Which biaxial strain in the (111) plane gives Mg4TeSe3 (Pm-3m) a strain normal to the plane of -0.525 % within 0.100 %? Calculations with HSE06 in the unnamed plane-wave code answer this. Runs are restricted to -2, -1, +1 and +2 %, with no intermediate settings possible.

The search begins at -1 %, with a result of 0.580 %. The value so far is too high. Since a crystal that is stretched in a plane usually gets thinner across it, the next run uses +1 %, which gives -0.575 %. The tolerance is met, and the search concludes. The interpolated setting for exactly -0.525 % is about +0.91 %.